## Tuning of the lattice parameter c of HfB2 (P6/mmm) by share of Hf replaced by Sc

Sought is the share of Hf replaced by Sc at which HfB2 (P6/mmm) has a lattice parameter c of 3.462 Å, within 0.002 Å. Calculations with PBEsol in VASP 6.6.1 are used. The settings available for runs are limited to 0, 25, 50, 75 and 100 %.

The calculation at 25 % yields 3.450 Å.

Since the result is too low and one run does not show the direction, 50 % is tried next. The result is 3.463 Å. The target of 3.462 Å is thus met within the tolerance, and the search is concluded after two runs.